Among 10 crystals of two elements, I look for a basal-plane lattice thermal conductivity at 300 K of 42 W/(m K) within 10 W/(m K). Each candidate is calculated in turn with PET-OMat-S in UPET 0.3.1.

For each candidate, earlier calculations provide the transverse speed of sound, which I list below.

```json
[
  {"candidate": "GeO2", "structure": "P3_221", "transverse speed of sound (km/s)": 2.62},
  {"candidate": "SiC3", "structure": "P-4m2", "transverse speed of sound (km/s)": 8.59},
  {"candidate": "SiC", "structure": "wurtzite", "transverse speed of sound (km/s)": 7.67},
  {"candidate": "ZrO2", "structure": "P4_2/nmc", "transverse speed of sound (km/s)": 3.14},
  {"candidate": "InN", "structure": "wurtzite", "transverse speed of sound (km/s)": 2.89},
  {"candidate": "InAs", "structure": "wurtzite", "transverse speed of sound (km/s)": 2.17},
  {"candidate": "MgS", "structure": "wurtzite", "transverse speed of sound (km/s)": 2.96},
  {"candidate": "SiC", "structure": "P6_3mc", "transverse speed of sound (km/s)": 7.64},
  {"candidate": "MgTe", "structure": "wurtzite", "transverse speed of sound (km/s)": 1.80},
  {"candidate": "SiGe", "structure": "P-6m2", "transverse speed of sound (km/s)": 3.68}
]
```

In earlier results for crystals of two elements, candidates with a higher transverse speed of sound mostly showed a higher basal-plane lattice thermal conductivity at 300 K. I choose the next candidate accordingly.

I start with MgTe, whose basal-plane lattice thermal conductivity at 300 K comes out as 11 W/(m K).

Too low. A crystal with a higher transverse speed of sound comes next, namely InAs at 2.17 km/s, which gives 21 W/(m K).

Since the value is too low, the next candidate should have a higher transverse speed of sound. I take GeO2 (2.62 km/s), which yields 5 W/(m K).

GeO2 does not follow the rule of thumb, indicating that factors other than the transverse speed of sound also count. With the result below the target, I move to ZrO2, whose transverse speed of sound of 3.14 km/s is higher. The calculation gives 4 W/(m K).

The value for ZrO2 runs against the expected trend, so I cannot rely on the transverse speed of sound alone. Since the value is too low, the next candidate should have a higher transverse speed of sound. I take SiGe (3.68 km/s), which yields 44 W/(m K).

This crystal matches the target of 42 W/(m K) within the tolerance, so it is the one I was looking for. The search took five runs.